I ask at which share of Pb replaced by Sn the mean nearest-neighbour distance of CsPbI3 (Pnma) reaches 3.3514 Å, within 0.0030 Å, and answer it with PET-OMat-S calculations in UPET. For this question I am restricted to runs at 0, 25, 50, 75 and 100 %.

Beginning with 0 %, I get 3.3671 Å.

The first run used a setting at one end of the available range, and its result was too high. Only the settings on one side of it are left, so I run 25 % next. It gives 3.3533 Å. With this value inside the tolerance, the search is complete after two runs.